The aim is to find, among 14 crystals of space group P3m1, one with a minimum direct gap of 2.91 eV, to within 0.20 eV. Candidates are calculated one after another with r2SCAN, using VASP. These values rest on structures relaxed earlier with PBE. For every candidate the mean atomic mass is known in advance. It is given in the table below.

```
candidate    mean atomic mass (u)
SiGe7                          67
Cd6TeSe2S3                     88
Si4SnC5                        29
Si4PbC5                        38
Ca2Zn2SeS3                     48
ZrSi3O8                        25
La3YO6                         60
SrLiLaHf3O9                    61
GaIn2As2P                      80
Sc3AlGa2N6                     32
MgCdS2                         50
Zn3TeSeS                       72
Si3GeO8                        24
CaTiSO2                        30
```

Earlier results for crystals of space group P3m1 show that those with a higher mean atomic mass mostly have a smaller minimum direct gap. This guides the choice of the next candidate. We start with Zn3TeSeS. Its minimum direct gap comes out as 0.81 eV. Below the target. Next is Ca2Zn2SeS3, with a mean atomic mass of 48 u, which is lower. The calculation gives 2.02 eV. Through the last two results a straight line suggests a mean atomic mass near 30 u. CaTiSO2, at 30 u, is the nearest of the remaining candidates and gives 2.22 eV. Since the value lies below the target, we take Si3GeO8, whose mean atomic mass is lower at 24 u. Its result is 5.34 eV. The linear estimate from the last two results is a mean atomic mass of about 29 u. The closest remaining candidate is Si4SnC5 (29 u). It gives 2.77 eV. That matches the target 2.91 eV within the tolerance, and the search ends after five runs.